The aim here is to find the biaxial strain in the (0001) plane at which CdGeO3 (R-3c) has an in-plane stress of −7.33 GPa, to within 1.00 GPa. The runs were done with r2SCAN in VASP 6.6.1. Calculations are available only at the following settings: -2, -1, +1 and +2 %.

At −1 %, the starting point, the result is −5.08 GPa.

The value so far is too high. Since more stretching needs more tensile stress, the next setting to try is −2 %, which gives −10.60 GPa. Here the available settings are simply too coarse. The target of −7.33 GPa falls between neighbouring settings −2 % and −1 %, and neither result is within the tolerance. Interpolating in a straight line gives about −1.4 %. The closest actual result is −5.08 GPa, for −1 %.